Here the target is a uniaxial stress of 1.376 GPa for Sc2GaInO6 (Cm), within 0.200 GPa, and the quantity we vary is the strain along [010] under uniaxial stress. Calculations are done with MACE-MPA-0 in MACE. Keep in mind that calculations are available only at -1.5, -0.75, +0.75 and +1.5 %, so the answer has to be one of these settings.

We start at -1.5 % and obtain -2.105 GPa.

So far the result is too low. Recall that more stretching needs more tensile stress. Following that, we try +0.75 % next and obtain 1.240 GPa.

The result lies within the tolerance, and we are done.